## The biaxial strain in the (001) plane at which MgZnCd6Hg2Te10 (Pm) reaches a target in-plane stress

Which biaxial strain in the (001) plane gives MgZnCd6Hg2Te10 (Pm) an in-plane stress of 0.62 GPa, within 0.10 GPa? We address this with PBE calculations in VASP. Calculations are available only at -2, -1, +1 and +2 %.

At -2 %, the first calculation yields -1.40 GPa. The current result is too low. It is known that more stretching needs more tensile stress. This points to +1 %, which yields 0.64 GPa. It matches 0.62 GPa within the tolerance. The search ends after two runs.